For BaS (rock salt), find the thickness of a film with (110) faces that gives a band gap of 1.91 eV, within 0.04 eV. Method PBE, program CP2K 2026.2. All structures had been relaxed with LDA before these calculations. Only 4.4, 8.9, 13.3 and 17.8 Å are available as settings.

Beginning at 17.8 Å: 1.79 eV. Since the first run already sat at an end of the range and came out too low, the search can only move the other way. 13.3 Å gives 1.91 eV. This is within tolerance, and the search ends after two runs.